The target is a mean nearest-neighbour distance of 2.696 Å, within 0.030 Å. The candidates are 8 crystals that contain gallium. One candidate at a time is calculated with PBE+SOC in VASP 6.6.1. Already known for all candidates is the mean atomic mass. It appears in the table.

| candidate | mean atomic mass (u) |
|---|---|
| GaBPN (P3m1) | 31 |
| GaAs (zinc blende) | 72 |
| Ga2InN3 (P3m1) | 49 |
| GaRu (CsCl type) | 85 |
| GaSb (zinc blende) | 96 |
| TiGa3 (I4/mmm) | 64 |
| GaP (zinc blende) | 50 |
| AlGa2N3 (P3m1) | 35 |

Earlier results for crystals that contain gallium show a trend. Those with a higher mean atomic mass mostly have a larger mean nearest-neighbour distance. This guides the choice of candidate. First, GaP is calculated. It gives 2.384 Å. The value is too low. The search moves to a higher mean atomic mass. For GaAs, with 72 u, the result is 2.490 Å. The target is higher. Hence GaRu is tried, whose mean atomic mass is higher at 85 u. Its value is 2.623 Å. If the last two results are joined by a straight line, the target corresponds to a mean atomic mass of roughly 92 u. Among those not yet calculated, GaSb (96 u) is nearest, and the result is 2.692 Å. This crystal is the one that was looked for.